Runs with PBEsol in VASP determine at which biaxial strain in its plane the film height of ReWSe4 (single layer) comes to 3.71 Å, within 0.01 Å. The settings open to calculation are 0, +1.2, +2.4 and +3.6 %, and no others.

The first run, at +3.6 %, gives 3.63 Å. Run one, at the limit of the range, gave too low a value, which leaves the settings on one side. Of these, +2.4 % is next and yields 3.66 Å. A straight line through the last two runs reaches the target at about +0.4 %. The nearest available setting, 0 %, gives 3.71 Å. This is within the tolerance. The search is complete after three runs.